## Finding the biaxial strain in the (0001) plane that gives BiSbTeSe2 (R3m) a target strain normal to the plane

We determine the biaxial strain in the (0001) plane at which BiSbTeSe2 (R3m) has a strain normal to the plane of 1.7 %. The tolerance is 0.2 %. Calculations use PET-OMat-S+D3(BJ) as implemented in UPET. Calculations are available only at -1.5, -0.75, +0.75 and +1.5 %.

The first run, at +0.75 %, gives −1.1 %. The current result is too low. It is known that a crystal that is stretched in a plane usually gets thinner across it. This points to −0.75 %, which yields 0.9 %. A straight line through the last two runs reaches the target near −1.35 %. The nearest available setting is −1.5 %. It gives 1.7 %. It matches 1.7 % within the tolerance. The search ends after three runs.